Target: a density of 4.765 g/cm³, within 0.500 g/cm³, among 15 crystals of three elements. Candidates are computed in turn with PBEsol in the unnamed code. The mean atomic mass of each candidate is already known:

| candidate | structure | mean atomic mass (u) |
|---|---|---|
| Ti2Al5Ru | P4/mmm | 41.46 |
| MgSiP2 | I-42d | 28.58 |
| Ga2CoCu | Heusler | 65.48 |
| ZrMoGe2 | R-3m | 83.11 |
| PtIr3Sn4 | R3 | 155.82 |
| TiSiS4 | I4_1/amd | 34.03 |
| CsPbCl3 | cubic perovskite | 89.29 |
| AlCuW | Imma | 91.46 |
| LaTiO3 | Pnma | 46.95 |
| NbW4Mo | C2/m | 154.04 |
| AgAsN2 | I-42d | 52.70 |
| GaIn2N3 | Imm2 | 56.90 |
| LuAuSn | P6_3mc | 163.55 |
| NbMoO5 | Amm2 | 38.41 |
| LiTa2Mo | Heusler | 116.20 |

Among crystals of three elements, those whose mean atomic mass is higher have mostly shown a higher density in earlier results. The search uses this as a guide.

1. First candidate: NbW4Mo, with a density of 16.116 g/cm³.
2. This is too high. The next candidate should have a lower mean atomic mass. MgSiP2, at 28.58 u, gives 2.292 g/cm³.
3. From the last two results, a straight line points to a mean atomic mass near 51.02 u. AgAsN2 is nearest among those left, with 52.70 u, and gives 6.918 g/cm³.
4. A straight line through the last two results puts the target at a mean atomic mass of about 41.47 u. Of those left, Ti2Al5Ru comes nearest (41.46 u) and gives 4.557 g/cm³.

This crystal is the one the search was looking for.